At which strain along [010] under uniaxial stress does Si7Ge3 (Cm) have a band gap of 0.784 eV? Tolerance 0.020 eV. Runs use HSE06@PBE in GPAW. Geometry came from an earlier relaxation with PBE, not with the method used here. The available settings are -2.4, -1.6, -0.8 and 0 %. Nothing in between can be run.

Initial setting 0 %. Got 0.986 eV. The first run used the setting at one end of the range. Its value was too high. Only settings on one side are left, so −1.6 % is next. It gives 0.843 eV. From a straight line through the last two results: about −2.26 %. Nearest setting, −2.4 %, gives 0.751 eV. −2.4 % and −1.6 % are neighbours, and the target of 0.784 eV falls between their results. Neither is close enough. The search ends without a match. Best is −2.4 %, at 0.751 eV. Linear interpolation gives about −2.11 % for the target.